Setting the volume per atom of BaMnSbF (P4/nmm) by means of pressure

The volume per atom of BaMnSbF (P4/nmm) depends on the pressure. The aim is a value of 22.763 Å³, within 0.200 Å³. The runs use r2SCAN in VASP 6.6.1. Calculations are available only at 0, 2, 4 and 8 GPa.

A first calculation at 8 GPa yields 21.588 Å³. A result that is too low calls for a change of setting. The change is chosen because pressure lowers the volume per atom. 4 GPa is taken next. It yields 22.883 Å³. This is within the tolerance. The search ends here. By interpolation, the setting for exactly 22.763 Å³ is about 4.37 GPa.